I wanted to find the biaxial strain in its plane at which VBrO (single layer) had a mean nearest-neighbour distance of 2.213 Å, to within 0.001 Å, and ran MACE-MPA-0 calculations in MACE 0.3.16 to find it. Runs were possible at -0.75, 0, +0.75 and +1.5 % and at no other settings.

At +0.75 %, the first result was 2.221 Å. With the result too high, I used the fact that stretching a crystal usually moves its atoms apart to pick the side of the next step. 0 % gave 2.213 Å. The result was within the tolerance, which ended the search after two runs.